Controlling the volume per atom of Ba2TiTaO6 (P4/mmm) by biaxial strain in the (001) plane

Calculations with MACE-MPA-0 in MACE serve to find the biaxial strain in the (001) plane that brings the volume per atom of Ba2TiTaO6 (P4/mmm) to 13.89 Å³, to within 0.01 Å³. Calculations are available only at -0.5, 0, +0.5 and +1 %, so the answer must be chosen from these settings.

The search begins at 0 % with a value of 13.82 Å³.

The value so far is too low. Since stretching a crystal usually gives it more volume, the next run uses +1 %, which gives 13.98 Å³.

The last two points, joined by a straight line, meet the target at roughly +0.44 %. The closest available setting is +0.5 %, with a result of 13.89 Å³.

The target is reached at +0.5 %, where the value is 13.89 Å³. In all, three runs were needed.